To find a crystal with a transverse speed of sound of 3.143 km/s, within 0.100 km/s, candidates from a set of 13 crystals of space group P2/m are calculated one by one. The calculations use PET-OMat-S in UPET. The following table collects the mean nearest-neighbour distance of the candidates, as found in earlier calculations.

```
candidate    mean nearest-neighbour distance (Å)
CoPtRu2Si8                                  2.39
SrEuMg4Sb4                                  2.98
VCrW2N4                                     2.11
Co2CuAg                                     2.58
Pb6Te2SeS3                                  3.08
NaScZn4P4                                   2.47
Y3Sc2InN6                                   2.33
Al5Co2NiIr2                                 2.51
Al3Co2Ag                                    2.48
CoNiMo2Si8                                  2.34
CoAu3Sn4                                    2.68
HfTi5N6                                     2.12
TaNb2C3                                     2.24
```

Within crystals of space group P2/m, previous results show an opposite trend between the two properties: as the mean nearest-neighbour distance increases, the transverse speed of sound mostly decreases. The next candidate is chosen with this in mind.

1. For the first candidate, NaScZn4P4, the calculation gives 3.247 km/s.
2. The last result is too high, so a crystal with a larger mean nearest-neighbour distance is next: Al5Co2NiIr2, whose mean nearest-neighbour distance is 2.51 Å. It gives 3.118 km/s.

It matches the target of 3.143 km/s, so the search ends here.